Search over biaxial strain in the (010) plane for a set in-plane stress of Ti4Pb2O9F2 (C2/m)

Goal for Ti4Pb2O9F2 (C2/m): find the biaxial strain in the (010) plane that gives an in-plane stress of 1.58 GPa, to within 0.30 GPa. Runs are done in UPET at the PET-OMat-S level. We can set up runs at -2, -1, +1 and +2 % and at no other setting.

Starting at +2 %, the calculation gives 2.83 GPa. Current value too high. As more stretching needs more tensile stress, −1 % is the setting to try now. It gives −1.68 GPa. A straight line through the last two runs reaches the target at about +1.2 %. The nearest available setting is +1 %, which gives 1.48 GPa. That is within the tolerance of the target, so the search stops here.